Which of the crystals of space group R-3m has the wanted density

Here's a search through 8 crystals of space group R-3m for a density of 1.655 g/cm³ (tolerance 0.400 g/cm³). Each density is an AM05 calculation in SIESTA 5.4.2, done one candidate at a time. Known mean atomic mass for all candidates:

\begin{tabular}{lr}
\hline
candidate & mean atomic mass (u) \\
\hline
SrLa & 113.27 \\
Zn3CdAu4 & 137.05 \\
CdSiN2 & 42.13 \\
Sn2SeS & 87.11 \\
Cu3AgO2 & 55.08 \\
YAlN2 & 35.98 \\
NiAu & 127.83 \\
Na6CS & 22.75 \\
\hline
\end{tabular}

What helps here is that, in earlier results for crystals of space group R-3m, a higher mean atomic mass has mostly come with a higher density. So the mean atomic mass can guide which one to check.

First up: Sn2SeS, with a density of 5.623 g/cm³. Since the result is above the target, I picked a crystal with a lower mean atomic mass, Cu3AgO2 with 55.08 u, and got 6.652 g/cm³. Cu3AgO2 went in the opposite direction to what the mean atomic mass suggested, so the mean atomic mass is only a rough guide. Since the result is above the target, I picked a crystal with a lower mean atomic mass, Na6CS with 22.75 u, and got 1.897 g/cm³. This one meets the target of 1.655 g/cm³, so the search ends here after three runs.